### Search over pressure for a set volume per atom of La2ZnNiS6 (R-3)

The question is which pressure brings the volume per atom of La2ZnNiS6 (R-3) to 18.88 Å³, within 0.04 Å³. Calculations with PET-OMAD-S in UPET 0.3.1 answer it. The set of possible settings is limited to 0, 1, 2 and 4 GPa.

The search starts at 0 GPa. The result is 19.13 Å³.

The value so far is too high. It is known that pressure lowers the volume per atom. This points to 1 GPa. The run there gave 18.88 Å³.

This matches the target within the tolerance. The search ends here.